# Ti3Cu5IrW (Amm2) and its lattice parameter b: a scan of pressure

Runs with PET-MAD-S 1.6 in UPET are used to determine the pressure at which Ti3Cu5IrW (Amm2) has a lattice parameter b of 4.3360 Å, within 0.0050 Å. The settings open to calculation are limited to 0, 2, 4, 6 and 8 GPa.

The initial calculation, at 0 GPa, returns 4.4094 Å. At this stage the result is too high. It is known that pressure usually shortens the lattice parameters, so the search moved to 4 GPa, which gave 4.3599 Å. A straight line through the last two runs reaches the target at about 5.9 GPa. The nearest available setting is 6 GPa, which gives 4.3367 Å. That is close enough to the target of 4.3360 Å, and the search stops after three runs.